# Searching crystals of space group I4/mmm for a given density of states near the Fermi level

Here we look for a crystal among 8 crystals of space group I4/mmm with a density of states near the Fermi level of 0.301 states/eV per atom, within 0.008 states/eV per atom, calculating the density of states near the Fermi level with PBE+D4 in CP2K candidate by candidate.

Earlier calculations already give the mean nearest-neighbour distance for every candidate, as listed here.

| candidate | mean nearest-neighbour distance (Å) |
|---|---|
| CdAg2 | 2.8552 |
| In2Cd | 3.1952 |
| Sr2CuBr2O2 | 2.4955 |
| Bi2TeO2 | 2.5786 |
| Al4Cu | 2.6781 |
| CdHg2 | 2.9807 |
| ZnHg3 | 3.1267 |
| Al4Ag | 2.8112 |

Among crystals of space group I4/mmm, a larger mean nearest-neighbour distance has mostly gone with a higher density of states near the Fermi level in earlier results. That is a useful guide for picking the next candidate.

1. First up is CdAg2, with a result of 0.271 states/eV per atom.
2. Since the result is below the target, a crystal with a larger mean nearest-neighbour distance comes next. CdHg2, at 2.9807 Å, gives 0.306 states/eV per atom.

This is the crystal that was being looked for, so the search ends here.